**Choosing the biaxial strain in the (0001) plane at which BaMnO3 (R3m) attains a required band gap**

This section looks for the biaxial strain in the (0001) plane at which the band gap of BaMnO3 (R3m) comes to 3.15 eV (to within 0.01 eV). The calculations use HSE06 in VASP 6.6.1. The calculations use structures that had previously been relaxed with r2SCAN. The choice of settings is limited to 0, +1.5, +3 and +4.5 %, and no further values can be calculated.

Starting at 0 %, we obtain 3.33 eV.

With the first setting already at the limit of the range and its result too high, every remaining candidate lies on one side. Next in line is +3 %, with a result of 3.15 eV.

The result falls within the tolerance, so no further runs are needed. In all, two runs were made.